# Which of the films with (11-20) faces has the wanted surface energy?

Out of 10 films with (11-20) faces, which one has a surface energy of 0.578 J/m² (within 0.040 J/m²)? To find out, we calculated the surface energy for the candidates one after the other, using PBEsol in VASP.

For each candidate, the mean nearest-neighbour distance is known from previous calculations:

| candidate | crystal structure | film | mean nearest-neighbour distance (Å) |
|---|---|---|---|
| GaAlSb2(11-20) | R3m | 8.7 Å | 2.648 |
| AlB3N4(11-20) | P3m1 | 6.7 Å | 1.545 |
| NaSnN(11-20) | P6_3mc | 6.6 Å | 2.151 |
| Cd2PI(11-20) | P3m1 | 10.9 Å | 2.567 |
| AlNi2AuSb2(11-20) | R3m | 4.2 Å | 2.436 |
| FeNiPt(11-20) | P3m1 | 6.6 Å | 2.427 |
| Al3Ni(11-20) | R-3m | 5.6 Å | 2.469 |
| AlGaAsP(11-20) | P3m1 | 3.9 Å | 2.335 |
| In5BiSb4(11-20) | R3m | 4.6 Å | 2.798 |
| ZnCd3Se2S2(11-20) | R3m | 8.2 Å | 2.451 |

Among films with (11-20) faces, earlier results show that a lower surface energy is mostly found where the mean nearest-neighbour distance is larger. This guided our choice.

1. First we calculated NaSnN(11-20): 0.885 J/m².
2. Since this is too high, the next candidate should have a larger mean nearest-neighbour distance. We chose AlGaAsP(11-20) (2.335 Å) and got 0.650 J/m².
3. From a straight line through the last two results, the target lies at a mean nearest-neighbour distance of about 2.391 Å. The nearest candidate left is FeNiPt(11-20), with 2.427 Å, giving 2.332 J/m².
4. For FeNiPt(11-20), the result moved away from the target, against the rule of thumb, so the mean nearest-neighbour distance is not all that counts. We carried on with the search. With the result too high, the search moves to In5BiSb4(11-20), whose mean nearest-neighbour distance of 2.798 Å is larger, and obtains 0.348 J/m².
5. Following a straight line through the last two points, the target should be at a mean nearest-neighbour distance of roughly 2.755 Å. GaAlSb2(11-20) (2.648 Å) is the closest remaining candidate, and it gives 0.585 J/m².

So this is the crystal we were looking for.